At which biaxial strain in its plane does the mean nearest-neighbour distance of GeSb2Se4 (single layer) come to 2.7839 Å, within 0.0020 Å? We find out with rev-vdW-DF2 in Quantum ESPRESSO. Our data set gives results at 0, +1.2, +2.4 and +3.6 % only.

We begin with +2.4 %. This gives 2.8063 Å.

Our current result is too high. Because stretching a crystal usually moves its atoms apart, we choose 0 % next. That run gives 2.7846 Å.

The result is within the tolerance, so no further run is needed.